The aim is to find, among 11 aluminium vacancies, a crystal whose defect formation energy is 5.85 eV within 0.20 eV. Each candidate is calculated in turn with PBEsol in VASP 6.6.1.

The table below gives the outward shift of the neighbours of each candidate. All values come from earlier calculations.

| candidate | crystal structure | defect | mean outward shift of neighbours (Å) |
|---|---|---|---|
| ZrHfAl4C5 | R3m | Al vacancy (site 1 of 4), cell of 32 atoms | 0.1 |
| Al3Ga2InP6 | Cm | Al vacancy (site 3 of 3), cell of 35 atoms | -0.7 |
| AlTlF4 | I4/mcm | Al vacancy, cell of 23 atoms | 0.2 |
| Al2CuAgSe4 | I-4 | Al vacancy (site 1 of 2), cell of 31 atoms | -0.2 |
| Al4GaP5 | Imm2 | Al vacancy (site 1 of 2), cell of 29 atoms | -0.1 |
| Al6GaAs6P | Cm | Al vacancy (site 2 of 6), cell of 27 atoms | -0.2 |
| Al4GaSb2As3 | Imm2 | Al vacancy (next to 2 As and 2 Sb), cell of 29 atoms | -0.3 |
| NbAlCo2 | P4/mmm | Al vacancy, cell of 31 atoms | 0.0 |
| Al3Pt2 | P-3m1 | Al vacancy (11-fold site), cell of 29 atoms | 0.0 |
| Nb12Al3In | Pmmm | Al vacancy (site 2 of 2), cell of 31 atoms | 0.0 |
| AlB3Sb2P2 | Cmm2 | Al vacancy, cell of 31 atoms | -0.3 |

The choice of candidates is guided by earlier results for aluminium vacancies. In these, the defect formation energy is mostly higher when the outward shift of the neighbours is larger.

1. The first candidate is the Al vacancy in Al2CuAgSe4, with a defect formation energy of 3.47 eV.
2. The value lies below the target. The next choice is the Al vacancy in NbAlCo2, with a larger outward shift of the neighbours of 0.0 Å. It gives 4.00 eV.
3. Since the value is too low, the Al vacancy in ZrHfAl4C5 is taken next for its larger outward shift of the neighbours of 0.1 Å. The result is 5.87 eV.

This crystal is the one that was sought. Its value matches the target of 5.85 eV within the tolerance.